Candidate search by effective hole mass across crystals that contain indium

Target: an effective hole mass of 0.33 mₑ, within 0.02 mₑ, among 9 crystals that contain indium. Each candidate is calculated in turn with r2SCAN+rVV10 in the unnamed plane-wave code. Structures used here had been relaxed beforehand with PBEsol.

From earlier calculations, the band gap of each candidate is:

```
candidate	band gap (eV)
Sc3Ga2InN6 (Cm)	1.80
Al2GaIn2P5 (R3m)	1.51
AlIn4As2P3 (R3m)	0.87
Sc4Al2GaInN8 (P2/m)	1.26
AlIn6As7 (I-4m2)	0.39
La2ScInO6 (P2_1/c)	4.84
Al2GaInBP5 (R3m)	0.36
Lu3InN4 (C2/c)	1.37
BaHfIn2O6 (P4/mmm)	1.37
```

Earlier results for crystals that contain indium show that those with a larger band gap mostly have a larger effective hole mass. This guides the choice of candidates.

Run 1: AlIn6As7, with 0.07 mₑ.

Next, Lu3InN4, picked for its larger band gap of 1.37 eV because the last value was too low. It returns 0.49 mₑ.

The next choice follows a straight line through the last two results, which reaches the target at a band gap near 1.00 eV. Nearest remaining is AlIn4As2P3 (0.87 eV), with 0.16 mₑ.

On a linear estimate, the target corresponds to a band gap of about 1.13 eV. Running Sc4Al2GaInN8, the closest remaining candidate at 1.26 eV, gives 0.32 mₑ.

This is the crystal the search was looking for, so it ends here.